### Matching a wanted formation energy within crystals of four elements

Which of 17 crystals of four elements has a formation energy of −3.026 eV/atom, within 0.070 eV/atom? We calculate the formation energy one candidate at a time with PBE+D3 in SIESTA. Earlier calculations provide the volume per atom for every candidate, as summarised below.

```
candidate     structure  volume per atom (Å³)
Lu2AlGaO6            R3                 10.91
Cs5Rb6NaO12        Pmm2                 23.70
In8Te3Se3S2          Pm                 32.16
Li2Ag2TeSe         P4mm                 19.95
BiSbTe2Se          P2/m                 31.71
Cs3RbGa4S8           C2                 31.44
Al2In3Sb3As2        R3m                 30.81
InAuTeSe           P3m1                 30.86
MgZn2CdTe4        P-4m2                 31.00
Ba2ZnHgO4        P4/mmm                 18.90
Mg8As4Br3Cl        R-3m                 22.64
Mg2SiGeN4            Pc                 11.48
BiSbTe2Se           R3m                 31.94
Al2InAsP2         I-4m2                 23.31
CsNaH2O2             Pm                 18.35
Mg2SiSnP4           I-4                 23.12
Ga4Sb2AsP            Pm                 25.86
```

Previous results for crystals of four elements suggest that their formation energy mostly rises with the volume per atom, being higher where the volume per atom is larger. This relation guided which candidates were tried.

We begin with Mg8As4Br3Cl, which gives −1.014 eV/atom. Since the result lies above the target, we turn to a crystal with a smaller volume per atom, namely Lu2AlGaO6 (10.91 Å³), which yields −3.030 eV/atom. That places it within the tolerance, and the search concludes after two runs.